A target volume per atom among crystals that contain germanium

The task was to identify, among 12 crystals that contain germanium, a crystal with a volume per atom of 24.23 Å³ ± 1.00 Å³. I calculated candidates one by one using PBE in GPAW. Known mean atomic mass of the candidates:

| candidate | mean atomic mass (u) |
|---|---|
| Cs2Ge2I3Br3 (Pmmm) | 103.15 |
| MgZnSiGeO6 (R3) | 28.64 |
| Si2Ge (P-3m1) | 42.93 |
| NbSi3Ge2C2 (Cm) | 43.31 |
| ZnGeO3 (R-3) | 37.20 |
| Cs2GePbBr6 (P4/mmm) | 102.51 |
| Si3GeO8 (C2/m) | 23.74 |
| W3SiGe5 (Fmm2) | 104.75 |
| Ge4Sn3S7 (C2/m) | 62.22 |
| Si2Ge3Sn (I-4m2) | 65.46 |
| BePt2Ge (Heusler) | 117.95 |
| Si4GeSnC4 (P3m1) | 35.17 |

To choose among the candidates, I rely on earlier results for crystals that contain germanium, which show that those with a higher mean atomic mass mostly have a larger volume per atom.

1. Starting candidate: Cs2GePbBr6, result 39.62 Å³.
2. Since the value exceeds the target, I took Ge4Sn3S7, whose mean atomic mass is lower at 62.22 u. The result was 22.14 Å³.
3. Linear estimate: mean atomic mass of about 67.04 u. Nearest remaining candidate: Si2Ge3Sn, 65.46 u. Result: 24.43 Å³.

This crystal is the one I was looking for.